The task is to find, among 13 crystals that contain tin, a crystal with a longitudinal speed of sound of 5.09 km/s, give or take 0.20 km/s. Calculations with PBEsol, carried out in the unnamed plane-wave code, are made for one candidate after another. Each candidate's mean atomic mass, known beforehand, appears in the table that follows.

```
candidate	mean atomic mass (u)
CdCu3SiSnO8 (R3m)	41.27
MoSnO5 (Pmc2_1)	42.09
VSnO4 (Pmn2_1)	38.94
PtSn3SeS7 (R3m)	71.22
Be2GeSnAs4 (I-4)	63.63
Si7Sn5 (P3m1)	65.85
MgZnSn (half-Heusler)	69.46
SiSnC2 (P3m1)	42.70
AlFe2Sn (P-3m1)	64.35
GeSn2Pb2 (Imm2)	144.89
NiAgSn2 (P-3m1)	101.00
CdCu2SnTe4 (Aem2)	108.58
Si3SnO8 (P2)	27.58
```

Earlier results for crystals that contain tin show that those with a higher mean atomic mass mostly have a lower longitudinal speed of sound. This trend guides the choice of which candidate to try next.

We start with NiAgSn2, for which the calculation gives 4.12 km/s. Since the value lies below the target, we turn to a crystal with a lower mean atomic mass, namely PtSn3SeS7 with 71.22 u, and obtain 3.91 km/s. The result for PtSn3SeS7 moved away from the target, against the rule of thumb, so the mean atomic mass is clearly not all that counts. The search continues nonetheless. Being below the target, the result points toward a lower mean atomic mass, so we calculate SiSnC2 (42.70 u) and find 7.74 km/s. Drawing a straight line through the two latest results, we expect the target near a mean atomic mass of 62.43 u. The closest remaining candidate is Be2GeSnAs4 (63.63 u), which yields 5.12 km/s. This is within the tolerance around the target of 5.09 km/s, so the crystal sought has been found.